A target band gap among crystals that contain oxygen

Here we search among 11 crystals that contain oxygen for one with a band gap of 1.97 eV, within 0.10 eV. Each candidate is calculated in turn with revPBE+D3 in SIESTA.

For each candidate, the formation energy is available from previous calculations and is listed below.

```
candidate     structure  formation energy (eV/atom)
AlGaO3             C2/m                      −2.409
ZnSiO3              R32                      −2.078
Sr2CaO3           P-3m1                      −2.947
AlGa3O6              Cm                      −2.109
In4GeO8            C2/m                      −1.511
Al4GeO8            C2/m                      −2.702
Ga2O3              C2/m                      −1.820
Al2O3              C2/m                      −2.969
GeO2               Pbcn                      −1.453
Na2O       antifluorite                      −1.353
GeO2             rutile                      −1.470
```

Among crystals that contain oxygen, a higher formation energy has mostly gone together with a smaller band gap in earlier results. This helps us decide which candidate to try.

1. Starting with In4GeO8, we get 0.83 eV.
2. Too low, so we move to a lower formation energy and try ZnSiO3 (−2.078 eV/atom). Its result is 3.26 eV.
3. A linear estimate from the last two results places the target near a formation energy of −1.777 eV/atom. The closest remaining candidate is Ga2O3, at −1.820 eV/atom, which gives 2.01 eV.

The value agrees with the target within the tolerance, and the search is complete after three runs.